The question here is which of the 12 crystals that contain gallium comes to a mean nearest-neighbour distance of 2.491 Å, to within 0.040 Å. Calculations are done one candidate at a time, with AM05 in VASP 6.6.1.

For reference, the mean atomic mass of every candidate is given below.

| candidate | structure | mean atomic mass (u) |
|---|---|---|
| ZnGa4 | P4/nbm | 68.9 |
| AlGa2InO6 | R3 | 37.7 |
| Y4GaN5 | R-3m | 49.5 |
| Ga12W | Im-3 | 78.5 |
| Al2GaB3N6 | P3m1 | 20.0 |
| Ga3Cu2 | P-3m1 | 67.3 |
| LaGa2 | P6/mmm | 92.8 |
| AlGaO3 | Cm | 28.9 |
| AlGaO3 | R3c | 28.9 |
| GaInTeS | Pm | 86.1 |
| Ga3CuP2S2 | P-4m2 | 49.8 |
| GaTe | rock salt | 98.7 |

The choice was guided by earlier results for crystals that contain gallium: where the mean atomic mass is higher, the mean nearest-neighbour distance is mostly larger as well.

The search begins with LaGa2, whose mean nearest-neighbour distance comes out at 2.745 Å.

To bring the value down, a candidate with a lower mean atomic mass is needed. Ga12W, whose mean atomic mass is 78.5 u, gives 2.741 Å.

With the result too high, the next choice is Ga3Cu2, which has a lower mean atomic mass (67.3 u). The calculation gives 2.466 Å.

The search ends with this crystal, whose result is within the tolerance.